This workflow searches 10 crystals that contain chlorine for one whose band gap equals 4.559 eV to within 0.200 eV, calculating candidates one after another with LDA in Elk. These calculations start from structures relaxed in a preceding step with PBE.

For all candidates the mean atomic mass is known in advance, as the following table shows.

\begin{tabular}{lrr}
\hline
candidate & structure & mean atomic mass (u) \\
\hline
Rb2WCl6 & Fm-3m & 63.05 \\
YClO & P4/nmm & 46.79 \\
CuCl & zinc blende & 49.50 \\
Li4BrCl3 & Cmmm & 26.75 \\
Cd2AsCl & P3m1 & 83.80 \\
TlCl & rock salt & 119.91 \\
GaHgS2Cl & P2/m & 73.98 \\
Rb2TeCl6 & Fm-3m & 56.80 \\
SrCaNCl & R3m & 44.29 \\
CsSnI2Cl & Pmmm & 108.17 \\
\hline
\end{tabular}

Since, among crystals that contain chlorine, the band gap has mostly been smaller where the mean atomic mass is higher, the workflow takes this into account when choosing the next candidate. The search starts with Rb2WCl6, and the calculation gives 0.000 eV. Since the result lies below the target, a crystal with a lower mean atomic mass is taken next: Li4BrCl3, at 26.75 u, which gives 5.101 eV. With the last result too high, YClO is chosen next for its higher mean atomic mass of 46.79 u. Its calculation gives 4.948 eV. Since the result lies above the target, a crystal with a higher mean atomic mass is taken next: CuCl, at 49.50 u, which gives 0.370 eV. After four runs, the workflow stops without a crystal that meets the target of 4.559 eV. The results and the search rule both point to a mean atomic mass between 46.79 u and 49.50 u, but no candidate left untried lies there. Of the crystals computed, YClO came nearest, with 4.948 eV.